The question is which of 9 crystals of space group Pm has a maximum zone-centre phonon frequency without LO shift of 482 cm⁻¹, within 20 cm⁻¹. Candidates were calculated one after another with PBEsol using the unnamed code. Earlier calculations have provided the mean nearest-neighbour distance for each candidate. These values are given below.

| candidate | mean nearest-neighbour distance (Å) |
|---|---|
| Ta3VO10 | 1.8467 |
| Zr2TiPtSi4 | 2.5316 |
| ZrSi2GeO8 | 1.8389 |
| YAl2GaN4 | 1.9308 |
| Al5Ga3N8 | 1.9009 |
| K2TaNbO6 | 2.0988 |
| HfSi3Ge2N8 | 1.7792 |
| WSnO5 | 1.8907 |
| Si3Ge | 2.3583 |

For crystals of space group Pm, earlier results indicate that the maximum zone-centre phonon frequency without LO shift is mostly lower where the mean nearest-neighbour distance is larger. This was taken into account when the candidates were chosen.

For ZrSi2GeO8, the first candidate, the calculation gave 876 cm⁻¹. A crystal with a larger mean nearest-neighbour distance was needed after this high value, and Si3Ge, at 2.3583 Å, was calculated, giving 494 cm⁻¹. This crystal is thus the one that was looked for, and no further candidates were calculated.